Among 10 crystals that contain phosphorus, which one has a minimum direct gap equal to 0.30 eV, to within 0.05 eV? We answer this by calculating the minimum direct gap of candidates in turn, using PBE in CP2K. The crystal structures had been relaxed beforehand with PBEsol.

The mean atomic mass of each candidate is already known and is given in the table below.

| candidate | structure | mean atomic mass (u) |
|---|---|---|
| Ga2InAs2P | I-4m2 | 72.5 |
| LiZnPO4 | I-4 | 23.9 |
| LiHgPO4 | Pnma | 43.2 |
| AlB2AsP2 | Imm2 | 30.9 |
| Ga2AsP | Cm | 61.3 |
| K3Li3AsP | R3m | 30.5 |
| Al2Ga3InP6 | P-4m2 | 47.0 |
| AlGaInP3 | C222_1 | 50.7 |
| AlGa5As2P4 | Cm | 54.1 |
| In3AsP2 | Cc | 80.2 |

For crystals that contain phosphorus, earlier results indicate that the minimum direct gap is mostly smaller where the mean atomic mass is higher. We let this steer the search. For the first candidate, Ga2InAs2P, we obtain a minimum direct gap of 0.40 eV. Since the value is too high, we choose In3AsP2, with a higher mean atomic mass of 80.2 u, and obtain 0.31 eV. With this result we have found the crystal sought, and the search ends.